## Searching among crystals that contain magnesium for a target minimum direct gap

The task is to find, among 12 crystals that contain magnesium, a crystal whose minimum direct gap is 1.236 eV to within 0.060 eV. Candidates are computed one by one with r2SCAN in GPAW 26.7.0. The following table collects the formation energy of the candidates, as found in earlier calculations.

```json
[
  {"candidate": "Mg3Zn2Cd3Te8", "structure": "Pm", "formation energy (eV/atom)": -0.7366},
  {"candidate": "MgZn3Se2S2", "structure": "Cmm2", "formation energy (eV/atom)": -1.0692},
  {"candidate": "Li4MgP2", "structure": "R-3m", "formation energy (eV/atom)": -0.6562},
  {"candidate": "MgWN2", "structure": "P6_3/mmc", "formation energy (eV/atom)": -1.0745},
  {"candidate": "MgCd7Se2S6", "structure": "P3m1", "formation energy (eV/atom)": -0.9018},
  {"candidate": "MgZnS2", "structure": "P4/mmm", "formation energy (eV/atom)": -1.1834},
  {"candidate": "MgSc2SnO6", "structure": "Imm2", "formation energy (eV/atom)": -2.9014},
  {"candidate": "Mg5ZnO6", "structure": "P4/mmm", "formation energy (eV/atom)": -2.7246},
  {"candidate": "MgTiO3", "structure": "Pnma", "formation energy (eV/atom)": -3.1445},
  {"candidate": "CsKMgTe2", "structure": "P-4m2", "formation energy (eV/atom)": -0.8988},
  {"candidate": "MgGeP2", "structure": "I-42d", "formation energy (eV/atom)": -0.4066},
  {"candidate": "CsRbMgSe2", "structure": "P-4m2", "formation energy (eV/atom)": -1.0049}
]
```

Earlier results for crystals that contain magnesium show that those with a higher formation energy mostly have a smaller minimum direct gap. This guides the choice of the next candidate.

1. The first candidate is MgWN2, with a minimum direct gap of 1.891 eV.
2. The result lies above the target. We therefore move to Li4MgP2, with a higher formation energy of −0.6562 eV/atom, and obtain 1.238 eV.

The search is therefore over: this crystal meets the requirement.